Using UPET at the PET-MAD-S 1.6 level, I search for the biaxial strain in the (001) plane that brings the density of RbCl (rock salt) to 2.674 g/cm³, with a tolerance of 0.010 g/cm³. I could only run calculations at -3, -1.5, 0, +1.5 and +3 %, so the answer is restricted to these settings.

I start at 0 % and obtain 2.777 g/cm³. At this point my result was too high. It is known that stretching a crystal usually lowers its density, so the next setting I chose was +1.5 %, and it yielded 2.703 g/cm³. I continue in the same direction to +3 %, as the previous step was too short. It gives 2.633 g/cm³. The search ended without a match. Between the adjacent settings +1.5 % and +3 %, the result passes through 2.674 g/cm³, but neither run falls within the tolerance. Of the two, +1.5 % comes closest with 2.703 g/cm³. Interpolating linearly, I estimate that the target corresponds to about +2.1 %.

The table below lists all runs described above, in the order in which I performed them.

| strain (%) | density (g/cm³) |
|---|---|
| 0 | 2.777 |
| 1.5 | 2.703 |
| 3 | 2.633 |